## A screen of crystals of space group P4/mmm that contain oxygen for a chosen mean nearest-neighbour distance

Which of 13 crystals of space group P4/mmm that contain oxygen has a mean nearest-neighbour distance of 2.168 Å, within 0.010 Å? We calculate the mean nearest-neighbour distance one candidate at a time with LAK in VASP. The candidates and their mean atomic mass, which is known in advance, are as follows.

| candidate | mean atomic mass (u) |
|---|---|
| Ba2RuSnO6 | 59 |
| MgHfAl2O6 | 35 |
| Ba2TaAlO6 | 58 |
| CaCuO2 | 34 |
| NaLaSn2O6 | 50 |
| Ba2ZrSnO6 | 58 |
| Ba2ScTaO6 | 60 |
| SrTi2PbO6 | 49 |
| TiPbSO2 | 64 |
| ZrHfSn2O6 | 60 |
| ZrTiPb2O6 | 65 |
| BaTi2PbO6 | 54 |
| CrSeO6 | 28 |

In earlier results for crystals of space group P4/mmm that contain oxygen, mean atomic mass and mean nearest-neighbour distance mostly rise together: a higher mean atomic mass tends to mean a larger mean nearest-neighbour distance.

The first candidate is Ba2RuSnO6, with a mean nearest-neighbour distance of 2.219 Å.

With the result above the target, the next choice is BaTi2PbO6, which has a lower mean atomic mass of 54 u. Its result is 2.158 Å.

That matches the target of 2.168 Å, so this is the crystal we were looking for, found after two runs.